Which of the crystals that contain zirconium comes closest to the target elastic constant C11

We set out to find which of 13 crystals that contain zirconium has an elastic constant C11 of 274.72 GPa, within 10.00 GPa, calculating the elastic constant C11 with PET-OMat-S in UPET for one candidate at a time. For each of the candidates, the formation energy is available from previous calculations, as shown below.

| candidate | formation energy (eV/atom) |
|---|---|
| ScZrGaAu (F-43m) | −0.558 |
| ZrHfCrN3 (I4mm) | −1.342 |
| ZrTa2Nb2N5 (R3m) | −1.096 |
| ZrInCuBi (P4/nmm) | −0.111 |
| ZrHfAl3C4 (P-6m2) | −0.534 |
| ZrTaAlC (P6_3mc) | −0.645 |
| ZrSiS4 (R-3m) | −0.496 |
| Zr2VMn4W (R-3m) | −0.091 |
| Zr2BC (P-3m1) | −0.591 |
| Zr2Ga6C (Fm-3m) | 0.110 |
| ZrHfCN (P4/mmm) | −1.430 |
| ZrNb4N5 (R-3m) | −1.092 |
| Zr2Fe8WMo (P3m1) | −0.075 |

Among crystals that contain zirconium, a higher formation energy has generally gone together with a lower elastic constant C11 in earlier results, so the search was steered accordingly.

1. For ZrHfCN, the first candidate, the elastic constant C11 turned out to be 449.77 GPa.
2. Since the value lay above the target, the next candidate was ZrTaAlC, which has a higher formation energy of −0.645 eV/atom, and its calculation returned 274.62 GPa.

That matches the target of 274.72 GPa, and the search was complete.